## Finding a crystal with a given Debye temperature among crystals that contain phosphorus

Below, 16 crystals that contain phosphorus are examined one at a time until one has a Debye temperature within 20.00 K of 348.98 K. Each Debye temperature is calculated with PET-MAD-S 1.6 in UPET 0.3.1. For each candidate, the mean nearest-neighbour distance from earlier calculations is as follows.

\begin{tabular}{lr}
\hline
candidate & mean nearest-neighbour distance (Å) \\
\hline
ZrPN3 (Amm2) & 1.74 \\
Al2Ga2SbP3 (Amm2) & 2.41 \\
TiPN3 (Amm2) & 1.70 \\
Al3Ga2InP2N4 (Cm) & 2.02 \\
Na2SbPN4 (I-4) & 1.89 \\
Ga2SnPbAs2P2 (Cm) & 2.54 \\
CuSiP2 (I-42d) & 2.25 \\
Li2AsPSe4 (P1) & 2.41 \\
AlB5As2P4 (P3m1) & 1.97 \\
LaP (rock salt) & 3.01 \\
Na6BiP (P-6m2) & 2.95 \\
Ag10P2S8ICl3 (Cm) & 2.36 \\
Zr2Ge2PBr (P4mm) & 2.74 \\
Al3Ga2P4N (Imm2) & 2.20 \\
Al5SbAs3P (Cm) & 2.45 \\
In4Au3P7 (R3m) & 2.46 \\
\hline
\end{tabular}

We rely on a trend seen in earlier results for crystals that contain phosphorus. Those with a larger mean nearest-neighbour distance mostly have a lower Debye temperature. The search begins with Na2SbPN4, and the result is 506.77 K. The result lies above the target, so the search moves to a larger mean nearest-neighbour distance. CuSiP2, at 2.25 Å, gives 346.75 K. CuSiP2 gives 346.75 K and meets the target. In total we needed two runs.